# Finding a crystal with a given maximum zone-centre phonon frequency without LO shift among crystals that contain iron

The aim was to find, among 10 crystals that contain iron, a crystal with a maximum zone-centre phonon frequency without LO shift of 279.7 cm⁻¹ within 4.0 cm⁻¹. Calculations used PET-OMat-S in UPET 0.3.1, one candidate after another. Below, the candidates are listed with their known mean atomic mass.

```
candidate           mean atomic mass (u)
MnFe2Co (P4mm)                      56.4
Ga2FePt4Re (R-3m)                  145.2
MnCr2Fe (P4/mmm)                    53.7
Fe2Ni3Pd2Ir (Pmm2)                  86.6
FeCoNi (I4mm)                       57.8
Li3Fe3Se4 (Cm)                      50.4
Fe2CoSi (P4/mmm)                    49.7
Fe2SbBr (R-3m)                      78.3
Fe2CoNi2Pt5 (P4mm)                 126.3
FeNi3PtIr3 (P-4m2)                 125.5
```

Among crystals that contain iron, a higher mean atomic mass mostly goes with a lower maximum zone-centre phonon frequency without LO shift, according to earlier results. This trend guided the search. Fe2Ni3Pd2Ir was calculated first. It gives 251.5 cm⁻¹. To raise the result, we chose FeCoNi, whose mean atomic mass is lower (57.8 u). This gives 258.7 cm⁻¹. The value is too low. The next candidate, Fe2CoSi, has a lower mean atomic mass of 49.7 u and gives 349.4 cm⁻¹. A straight line through the last two results puts the target at a mean atomic mass of about 55.9 u. Of the remaining candidates, MnFe2Co comes nearest (56.4 u). It gives 276.9 cm⁻¹. This crystal meets the target of 279.7 cm⁻¹, and the search ends.